Calculations with PBEsol in VASP, carried out for one candidate at a time, are used to find which of 14 crystals of three elements has a Debye temperature of 211 K within 20 K.

The following table gives the known mean atomic mass of every candidate.

| candidate | mean atomic mass (u) |
|---|---|
| CdPb3Se4 (Pm-3m) | 131 |
| KTaO3 (cubic perovskite) | 54 |
| HfTiN2 (P4/mmm) | 64 |
| WSiAs (P4/nmm) | 96 |
| MgGeO3 (R-3) | 29 |
| CuSi2P3 (Imm2) | 35 |
| ZrFe2Si2 (I4/mmm) | 52 |
| ZnGeO2 (Pm) | 43 |
| ZnAgPt2 (Pmmm) | 141 |
| Si4SnC5 (P3m1) | 29 |
| Ga4As3P (Amm2) | 67 |
| TiMoN2 (P-3m1) | 43 |
| AlBSb2 (R3m) | 70 |
| AgBO2 (I-42d) | 38 |

The choice of candidates rests on a trend seen in earlier results for crystals of three elements, where a higher mean atomic mass mostly comes with a lower Debye temperature.

For the first candidate, MgGeO3, the calculation gives 697 K. Since the result is too high, WSiAs is chosen next for its higher mean atomic mass (96 u). Its calculation yields 383 K. By a linear estimate, the target corresponds to a mean atomic mass of about 133 u. CdPb3Se4, whose mean atomic mass of 131 u is nearest among the remaining candidates, yields 207 K. This crystal thus meets the target of 211 K within the tolerance and ends the search after three runs.